## Which share of Hg replaced by Cd gives Hg5Te4S (Imm2) the right density

Here we're looking for the share of Hg replaced by Cd that gives Hg5Te4S (Imm2) a density of 6.380 g/cm³, within 0.100 g/cm³. The calculations are done with PET-MAD-S 1.6 in UPET. We can only run it at 0, 20, 60, 80 and 100 %, so those are the settings to pick from.

Starting at 0 %, we get 7.668 g/cm³.

Too high on the first try, and that was at the end of the range, so there is nothing further in that direction. We go to 20 %, which comes out at 7.251 g/cm³.

A straight line through the last two runs hits the target at about 62 %. The nearest setting we can use is 60 %, which gives 6.405 g/cm³.

So we're within the tolerance, and that ends the search.